The question addressed here is at which strain along [0001] under uniaxial stress the transverse strain of GaInN2 (P3m1) reaches -0.209 %, within 0.030 %, and calculations with VASP at the PBEsol level are used to answer it. In practice this question can only be addressed at -1, -0.5, +0.5 and +1 %, since these are the only settings at which runs are possible.

The first run, at -0.5 %, gives 0.132 %. The result so far was too high, and since a crystal that is stretched in one direction usually shrinks across it, the next run used +1 %, which gave -0.256 %. The values at -0.5 % and +1 % fall on either side of the target, which leads to a calculation at +0.5 % between them, with the result -0.131 %. The search ended without a suitable setting. The target of -0.209 % lies between the results for +0.5 % and +1 %, which are neighbours among the available settings, but neither falls within the tolerance. The closer of the two is +1 %, with -0.256 %, and a straight line between the two results reaches the target at about +0.81 %.

Each of the calculations discussed above is listed in the table that follows, in the order in which it was run.

| strain (%) | transverse strain (%) |
|---|---|
| -0.5 | 0.132 |
| 1 | -0.256 |
| 0.5 | -0.131 |